At which strain along [001] under uniaxial stress does the band gap of SiO2 (rutile) reach 5.957 eV, within 0.020 eV? We answer this with MS2 calculations in GPAW. Relaxation of the structures was done earlier with PBEsol, not with the method used here. Runs are possible only at 0, +0.75, +1.5 and +2.25 %.

The first run, at 0 %, gives 6.055 eV.

The first run used a setting at one end of the range. Its result was too high. Only settings on one side remain, so the next run uses +0.75 %. It gives 5.953 eV.

This lies within the tolerance. The search stops here, after two runs.